Here we look for the pressure at which the change in volume per atom of PtSn2Se2S4 (P3m1) equals -2.792 %, within 0.300 %, based on LDA calculations in VASP. Runs are available only at the following settings: 1, 2, 3 and 4 GPa.

The search starts at 3 GPa, which gives -6.385 %. The value is below the target, and a single run cannot tell the direction. A second run at 4 GPa gives -7.789 %. Drawing a straight line through the last two results puts the target near 0.4 GPa. The closest setting on offer is 1 GPa, and it gives -2.660 %. That is within the tolerance, so the search ends here.